Setting the in-plane stress of GeSnN2 (Ima2) through the choice of biaxial strain in the (010) plane

The aim is the biaxial strain in the (010) plane that brings the in-plane stress of GeSnN2 (Ima2) to 3.4 GPa, within 0.7 GPa. Calculations with PBE in VASP answer this. Runs exist for -3, -1.5, +1.5 and +3 % and for no other setting.

We start at -3 %, which gives -7.5 GPa. The current value is too low, and more stretching needs more tensile stress. Accordingly, -1.5 % is tried next and yields -3.6 GPa. A linear estimate from the last two runs puts the target at about +1.2 %. The nearest setting available is +1.5 %, which gives 3.3 GPa. The result matches the target of 3.4 GPa within tolerance, and no further runs are needed.